# Locating a crystal with a given density among crystals that contain sulfur

We search 11 crystals that contain sulfur for a density of 5.98 g/cm³, with a tolerance of 0.20 g/cm³, calculating one candidate at a time with vdW-DF-cx in VASP.

We already know the mean atomic mass of all the candidates. The values are listed below.

| candidate | structure | mean atomic mass (u) |
|---|---|---|
| CdPbS2 | P4/mmm | 95.93 |
| Zn5TeS4 | R3m | 58.27 |
| Mg2SeS | R-3m | 39.91 |
| HgPbS2 | P-4m2 | 117.98 |
| Cd2SeS | R-3m | 83.96 |
| NbWS4 | P-6m2 | 67.50 |
| ZrSeS | P3m1 | 67.42 |
| MgS | wurtzite | 28.18 |
| PbS | P6_3/mmc | 119.63 |
| SiS2 | CdI2 type | 30.74 |
| WS2 | R3m | 82.65 |

Earlier results for crystals that contain sulfur show that those with a higher mean atomic mass mostly have a higher density, and we use this to guide the choice.

Our first candidate, CdPbS2, gives 6.92 g/cm³.

This is too high, so the next candidate should have a lower mean atomic mass: WS2, with 82.65 u. It gives 7.77 g/cm³.

Against expectation, the result for WS2 is further from the target. This shows that the mean atomic mass alone does not determine the outcome. We continue the search. To bring the value down, we pick a crystal with a lower mean atomic mass: Zn5TeS4, at 58.27 u. This gives 4.59 g/cm³.

A linear estimate from the last two results suggests a mean atomic mass of about 68.93 u. Among those left, NbWS4 is nearest, with 67.50 u. Its result is 6.12 g/cm³.

That is within the tolerance, so the search ends here after four runs.